Finding the share of Ge replaced by Si at which PdWGe (P-62m) reaches a given lattice parameter a

In this exercise, the share of Ge replaced by Si is varied until the lattice parameter a of PdWGe (P-62m) equals 6.16 Å within 0.01 Å. The values are calculated with PBEsol using GPAW 26.7.0. Only the settings 0, 33.3, 66.7 and 100 % may be used for runs. Intermediate values are not accessible.

At 66.7 %, the initial run gives 6.22 Å.

This value is too high. One run alone cannot show which way to go, so we next calculate at 100 %, with the result 6.16 Å.

The result therefore meets the target within the tolerance. In total, two runs were needed.